For Ca2Ta2O7 (Fd-3m), we look for the share of Ca replaced by Sn that gives a volume per atom of 13.276 Å³ within 0.040 Å³, using SevenNet-0 calculations in SevenNet. The setup permits runs at 0, 25, 50, 75 and 100 %. No intermediate or further settings enter the calculation.

We start at 75 % and obtain 13.857 Å³. The result exceeds the target. We test 100 % to learn which way the value moves and get 14.079 Å³. The last two runs define a line that meets the target at roughly 10 %. We take the nearest setting, 0 %, and get 13.287 Å³. The result meets the target of 13.276 Å³ within the tolerance, so the search stops here.